The aim is to find which of 12 crystals that contain lead has a Young's modulus of 67.43 GPa, to within 4.00 GPa. The Young's modulus is calculated for one candidate at a time with MACE-MPA-0 in MACE 0.3.16. The candidates and their formation energy, as obtained in earlier calculations, are tabulated below.

<table>
<tr><th>candidate</th><th>structure</th><th>formation energy (eV/atom)</th></tr>
<tr><td>LiOsPb2O6</td><td>Fm-3m</td><td>-1.3532</td></tr>
<tr><td>SrAl2PbO6</td><td>P4/mmm</td><td>-2.3729</td></tr>
<tr><td>TaRuPb2O6</td><td>P4/mmm</td><td>-1.7601</td></tr>
<tr><td>SiGe2Pb</td><td>R3m</td><td>0.2138</td></tr>
<tr><td>Ba3HfPb2O9</td><td>P4/mmm</td><td>-2.3891</td></tr>
<tr><td>Ba3Nb2PbO9</td><td>P-3m1</td><td>-2.7089</td></tr>
<tr><td>Ge3Pb</td><td>Cm</td><td>0.1522</td></tr>
<tr><td>Li4ZnRh2Pb</td><td>R3m</td><td>-0.3020</td></tr>
<tr><td>SiPb6O8</td><td>F-43m</td><td>-1.6231</td></tr>
<tr><td>TaPb2BiO6</td><td>R-3</td><td>-1.8999</td></tr>
<tr><td>Hg2GePbO6</td><td>R-3</td><td>-0.9178</td></tr>
<tr><td>MnPbTe2</td><td>C2/m</td><td>-0.2421</td></tr>
</table>

Previous results show a tendency, within crystals that contain lead, for a higher formation energy to go with a lower Young's modulus. This informs the order in which candidates are examined.

The search starts with Hg2GePbO6, which gives 152.25 GPa. The result lies above the target. The next choice, SiGe2Pb, has a higher formation energy of 0.2138 eV/atom and gives 50.55 GPa. Drawing a straight line through the two latest results gives a formation energy of about 0.0260 eV/atom. Ge3Pb, with 0.1522 eV/atom, is the nearest of those remaining and gives 43.86 GPa. The result for Ge3Pb moved away from the target, against the rule of thumb, so the formation energy is evidently not the only factor. The search continues. Since the result is below the target, Li4ZnRh2Pb is chosen next for its lower formation energy of -0.3020 eV/atom. Its result is 63.51 GPa. That matches the target of 67.43 GPa to within tolerance, so this crystal is the one sought, found after four runs.